Among 11 crystals of space group I-42m, we seek a band gap of 2.161 eV, within 0.080 eV. Each trial is one SCAN calculation in GPAW. The structures had been relaxed beforehand with a different method, r2SCAN. The candidates, with their known mean atomic mass:

| candidate | mean atomic mass (u) |
|---|---|
| Cu2HgSiSe4 | 83.96 |
| GaInCu2S4 | 54.98 |
| NaLaSn2O6 | 49.53 |
| GaInAg2S4 | 66.07 |
| Si7Sn | 39.41 |
| GaInAu2S4 | 88.34 |
| TiZnCu2Se4 | 69.53 |
| Mg2AlCuTe4 | 81.19 |
| NbCu3S4 | 51.47 |
| ZnCd3S4 | 66.36 |
| Mg2ScCuS4 | 35.67 |

Guide: in earlier results for crystals of space group I-42m, the band gap is mostly smaller where the mean atomic mass is higher.

1. First, ZnCd3S4. Its band gap comes out as 1.631 eV.
2. The result is below the target, so we move to a lower mean atomic mass and take GaInCu2S4, at 54.98 u. Result: 0.529 eV.
3. With GaInCu2S4, the result departs from the target despite the rule of thumb. Mean atomic mass is therefore not everything, and we proceed. To bring the value up, we choose a lower mean atomic mass. Mg2ScCuS4 has 35.67 u and gives 2.191 eV.

Its value matches 2.161 eV within the tolerance, so this is the crystal looked for.